## A screen of crystals that contain phosphorus by minimum direct gap

Which of 13 crystals that contain phosphorus has a minimum direct gap of 6.41 eV, within 0.20 eV? The minimum direct gap is calculated with PBE0@PBE in GPAW 26.7.0, one candidate at a time. All structures were first relaxed with PBEsol. Only then were the listed properties calculated, with a different method.

Before the search begins, the mean atomic mass is already available for every candidate, as shown below.

| candidate | structure | mean atomic mass (u) |
|---|---|---|
| ZnSnP2 | I-42d | 61.5 |
| GaAlP2 | P3m1 | 39.7 |
| NaPF6 | Fm-3m | 21.0 |
| AlPO4 | P3_121 | 20.3 |
| Ba3P2O8 | R-3m | 46.3 |
| Ta2BiPSe4O4 | Cm | 81.8 |
| Al2AsP | R3m | 40.0 |
| NbPO5 | P4/nmm | 29.1 |
| GaP | wurtzite | 50.3 |
| GaInP2 | Cm | 61.6 |
| Al5InAs4P2 | Pmm2 | 50.9 |
| Ga3P2N | Cc | 47.5 |
| CdPO3 | R3 | 38.3 |

To choose among the candidates, we use what earlier results for crystals that contain phosphorus show: a higher mean atomic mass mostly comes with a smaller minimum direct gap.

The first calculation, for AlPO4, gives a minimum direct gap of 8.47 eV. The value is too high. A higher mean atomic mass should help, so NbPO5 (29.1 u) is next. Its result is 6.42 eV. This crystal is the one that was looked for, so the search ends here.